## Finding the biaxial strain in the (001) plane that sets the electronic permittivity of SiSnC2 (P-4m2)

This search looks for the biaxial strain in the (001) plane at which the electronic permittivity of SiSnC2 (P-4m2) comes to 8.727, within 0.010. Each run uses PBE in VASP. Only the values 0, +0.8, +1.6 and +2.4 % can be sampled in the calculations.

At 0 %, the first run gives 8.557. Run one used the outermost setting, and the value came out too low. The remaining settings are all on one side. The search moved to +1.6 %. This run gave 8.733. The value is within the tolerance. No further runs are needed. The search took two runs. The runs, interpolated, place an exact 8.727 at about +1.545 %.